EuZnSiSe4 (Ama2) and biaxial strain in the (010) plane: a step-by-step search for a wanted volume per atom

This search asks which biaxial strain in the (010) plane gives EuZnSiSe4 (Ama2) a volume per atom of 23.937 Å³, with a tolerance of 0.030 Å³. The answer comes from a series of calculations with LDA in VASP 6.6.1. Only -1, -0.5, 0, +0.5 and +1 % are available as settings for the runs, and any answer must be chosen from among them.

At 0 %, the starting point of the search, the result is 23.590 Å³. Since the result so far is too low and since stretching a crystal usually gives it more volume, the sensible next step is +0.5 %. Running it gives 23.775 Å³. If we draw a straight line through the two most recent results, it meets the target near +0.94 %. We therefore run at +1 %, the closest available setting, and get 23.949 Å³. This is close enough to 23.937 Å³ to count as a match, so no further runs are needed. In total we made three runs.